Which shear strain between [001] and [010] brings the mean nearest-neighbour distance of ZrTa3Si4 (Pm) to 2.4956 Å, within 0.0020 Å, was established by successive PBEsol calculations with VASP. Only the settings 0, +1.8, +3.6 and +5.4 % can be examined, as the runs are restricted to these values.

The value obtained at +5.4 %, the starting point, is 2.4816 Å. With the first run placed at one end of the range of settings and its result too low, the remaining candidates all lay on one side, and the following run, at +3.6 %, gave 2.4958 Å. This is close enough to the target of 2.4956 Å, and the search ended after two runs.